**TaAlO4 (Cmmm): adjusting biaxial strain in the (100) plane to reach a set minimum direct gap**

The question was at which biaxial strain in the (100) plane the minimum direct gap of TaAlO4 (Cmmm) reaches 3.677 eV, within 0.009 eV. We answered it with HSE06@PBE calculations in GPAW 26.7.0. Before these calculations, all structures had already been relaxed with PBE. Only the settings -1, 0, +1 and +2 % were available for the runs.

At 0 %, the first calculation gave 3.743 eV. Because the value was too high and one run gave no direction, we made a second run at +1 %. It came out at 3.805 eV. A linear estimate from the last two runs gave about -1.1 %. At -1 %, the nearest available setting, the result was 3.677 eV. The value was within the tolerance, so we stopped after three runs.